At what biaxial strain in the (001) plane does Al4GaInAs6 (C222) reach a density of 4.39 g/cm³, within 0.01 g/cm³? Calculations with r2SCAN in VASP 6.6.1 can answer that, as follows. The set of settings is fixed at -1.2, 0, +1.2 and +2.4 %, and runs outside that set are not possible.

I started at 0 %, which gives 4.33 g/cm³. The value so far is too low. Since stretching a crystal usually lowers its density, the next setting to try is -1.2 %, which gives 4.39 g/cm³. That falls within the tolerance around the target, which ends the search.